We search 12 crystals of three elements for a band gap of 2.29 eV within 0.05 eV. The band gap of each candidate is calculated separately with HSE06@PBE in GPAW. Structure relaxation had been done separately with r2SCAN+rVV10.

The mean atomic mass of each candidate is already known and is listed below.

| candidate | structure | mean atomic mass (u) |
|---|---|---|
| GaInN2 | P-62m | 53.1 |
| Zn3GeO4 | R3m | 41.6 |
| MoTeSe | Cm | 100.8 |
| AlBN2 | C2/m | 16.5 |
| WMoS4 | P-6m2 | 68.0 |
| MgSn5O6 | P4mm | 59.5 |
| Ge4TeSe3 | Pm | 81.9 |
| AlGa2N3 | Fmm2 | 34.7 |
| PbPTe3 | R-3 | 124.2 |
| Ge2Bi2Te5 | P-3m1 | 133.5 |
| Ge2SeS | P2_1/c | 64.1 |
| MoTeSe | P6_3mc | 100.8 |

Among crystals of three elements, a higher mean atomic mass mostly goes with a smaller band gap. This is known from earlier results. We use it to choose the next candidate.

The first calculation, for MoTeSe (P6_3mc), gives 1.10 eV.

The value lies below the target. The next choice is GaInN2, with a lower mean atomic mass of 53.1 u. It gives 1.36 eV.

Too low a result calls for a lower mean atomic mass. The candidate AlBN2, at 16.5 u, gives 4.32 eV.

Drawing a straight line through the last two results gives a mean atomic mass near 41.6 u. Zn3GeO4, with a mean atomic mass of 41.6 u, is the nearest candidate left and yields 1.07 eV.

A straight line through the last two results puts the target at a mean atomic mass of about 32.2 u. Of the remaining candidates, AlGa2N3 comes nearest, with 34.7 u. It gives 2.27 eV.

The result agrees with the target of 2.29 eV within the tolerance. This crystal is the one looked for.